Task: find which of 8 crystals of space group I4mm that contain arsenic has a formation energy of -0.4303 eV/atom, within 0.0300 eV/atom. The formation energy is calculated for one candidate at a time, with PBEsol in SIESTA. From earlier calculations, the mean nearest-neighbour distance of every candidate is known. It is listed below.

<table>
<tr><th>candidate</th><th>mean nearest-neighbour distance (Å)</th></tr>
<tr><td>BaNi2BiAs</td><td>2.61</td></tr>
<tr><td>BaNi2SbAs</td><td>2.61</td></tr>
<tr><td>AlIn6As2P5</td><td>2.64</td></tr>
<tr><td>BaFe2AsP</td><td>2.43</td></tr>
<tr><td>BaNi2AsP</td><td>2.48</td></tr>
<tr><td>HfGaNi2As</td><td>2.43</td></tr>
<tr><td>In6BAs2P5</td><td>2.50</td></tr>
<tr><td>GaIn6As2P5</td><td>2.65</td></tr>
</table>

Earlier results for crystals of space group I4mm that contain arsenic show that a larger mean nearest-neighbour distance mostly goes with a higher formation energy. This guides the choice.

BaNi2AsP is calculated first and gives -0.7721 eV/atom.

Too low. We choose BaNi2BiAs, with a larger mean nearest-neighbour distance of 2.61 Å. It gives -0.4513 eV/atom.

This is the crystal in question, and the search is done.